The aim is to find which of 9 crystals that contain tin has a longitudinal speed of sound of 6.1 km/s, within 0.2 km/s. The longitudinal speed of sound is calculated with MACE-MPA-0 in MACE, one candidate at a time. The table lists the mean nearest-neighbour distance of the candidates, taken from earlier calculations.

| candidate | mean nearest-neighbour distance (Å) |
|---|---|
| Ba2GeSnO6 (P4/mmm) | 2.159 |
| CuAgSnBi (P3m1) | 2.745 |
| HfSiGeSnO8 (Pmmm) | 1.941 |
| Ni2SnBi (P-6m2) | 2.599 |
| SrSnPb (P6_3/mmc) | 3.152 |
| Al4SiSnO10 (Amm2) | 1.840 |
| Si4Sn3C (Pm) | 2.252 |
| ZrSiSn2O8 (C2/m) | 1.924 |
| ZnSnSb2 (I-42d) | 2.708 |

Among crystals that contain tin, a larger mean nearest-neighbour distance has mostly gone with a lower longitudinal speed of sound in earlier results. The search uses this as a guide.

Al4SiSnO10 comes first and gives 8.7 km/s. Since the value exceeds the target, Si4Sn3C follows, with a larger mean nearest-neighbour distance (2.252 Å) and a result of 4.9 km/s. A straight line through the last two points meets the target at a mean nearest-neighbour distance of about 2.122 Å, so Ba2GeSnO6 (2.159 Å) is next. It gives 6.1 km/s. With the target of 6.1 km/s met within tolerance, this crystal ends the search. In total, three runs were made.